### Tuning the band gap of Si4GeC5 (I-4m2) by biaxial strain in the (001) plane

At which biaxial strain in the (001) plane does the band gap of Si4GeC5 (I-4m2) come to 1.523 eV, within 0.010 eV? Calculations with r2SCAN in VASP answer this. Before these calculations, all structures had been relaxed with PBE. Runs are available only at the following settings: 0, +0.8, +1.6 and +2.4 %.

The first run, at 0 %, gives 1.734 eV. Since the first value, taken at one end of the available settings, was too high, the remaining candidates all lie on a single side. Next comes +0.8 %, and it gives 1.730 eV.

That moved in the right direction, though not far enough. The next run, at +1.6 %, gives 1.641 eV. A straight line through the last two runs reaches the target at about +2.66 %. The nearest available setting is +2.4 %, which gives 1.525 eV. The result lies within the tolerance, and the search is finished.